Screening crystals that contain gallium for a prescribed band gap

This search goes through 12 crystals that contain gallium to find a band gap of 1.9 eV within 0.1 eV. The calculations use LDA in CP2K, one candidate at a time. Before these calculations, the structures were relaxed with PBEsol. The table gives the known mean atomic mass for every candidate.

```
candidate,structure,mean atomic mass (u)
AlGaIn2O6,Cm,42.23
Ga5Sb3As2,R3m,86.37
ScGa3O6,P-3m1,35.01
Ti3Ga2Ni3B,Amm2,52.22
LaGaO3,R-3c,51.33
MnGaNi2,I4/mmm,60.51
Sc2Al2GaSb5,Cm,82.24
Ga2AsP,C2/m,61.34
AlGa3Sb4,Pmm2,90.40
AlGa3SbAsP2,Amm2,61.85
AlGaAg2S4,I-42m,55.09
AlGaO3,C2/m,28.94
```

Among crystals that contain gallium, a higher mean atomic mass mostly goes with a smaller band gap. This is known from earlier results. We use it to choose the next candidate.

For Ga5Sb3As2, the first candidate, the band gap is 0.0 eV. Since the value is too low, AlGaAg2S4 is taken next for its lower mean atomic mass of 55.09 u. The result is 0.8 eV. The value lies below the target. The next choice is ScGa3O6, with a lower mean atomic mass of 35.01 u. It gives 2.3 eV. A linear estimate from the last two results places the target near a mean atomic mass of 40.36 u. The closest remaining candidate is AlGaIn2O6, at 42.23 u, which gives 1.9 eV. This value is within the tolerance. The search ends with this crystal, after four runs.